The aim is a minimum direct gap of 3.063 eV for CaSnPbCl6 (P312), within 0.020 eV. The biaxial strain in the (0001) plane required is searched for with optB88-vdW in VASP. Structures relaxed previously with PBEsol were used for these calculations. No settings other than -2.4, -1.2, 0, +1.2 and +2.4 % were considered in the runs.

The search is started at 0 %, which gives 2.897 eV. The value is too low. Since one run does not show which way to go, a second run is made at −1.2 %, giving 2.979 eV. Linear estimation from the last two results gives about −2.4 %. At −2.4 %, the nearest setting available, 3.067 eV is obtained. This is within the tolerance, and the search is ended.